The task is to find, among 9 crystals that contain zinc, a crystal whose effective hole mass is 0.211 mₑ within 0.030 mₑ. We use GLLB-SC in GPAW and calculate one candidate after the other. The structures used here come from an earlier relaxation with PBE. We start from the minimum direct gap of each candidate, which earlier calculations provide. The values are collected below.

| candidate | minimum direct gap (eV) |
|---|---|
| Mg6ZnSnSe8 (C2/m) | 1.97 |
| ZnPbSeS (P3m1) | 2.21 |
| MgZnO2 (P-4m2) | 4.20 |
| MgZn5O6 (P3m1) | 2.63 |
| Zn3CdO4 (Cm) | 1.66 |
| Zn4Te2SeS (Pm) | 0.89 |
| MgZnCd2Se4 (I-4) | 2.28 |
| ZnS (wurtzite) | 3.56 |
| ZnCdHgTe3 (P3m1) | 0.40 |

To choose the next candidate, we use a trend seen in earlier results for crystals that contain zinc: those with a larger minimum direct gap mostly have a larger effective hole mass.

For ZnCdHgTe3, our first candidate, the calculation gives 0.077 mₑ. The value is too low, so we choose Zn3CdO4, which has a larger minimum direct gap of 1.66 eV. The calculation gives 0.617 mₑ. A linear estimate gives a minimum direct gap of about 0.71 eV for the target. The nearest remaining candidate is Zn4Te2SeS (0.89 eV), which gives 0.231 mₑ. We are within the tolerance now, so the search stops here with this crystal after three runs.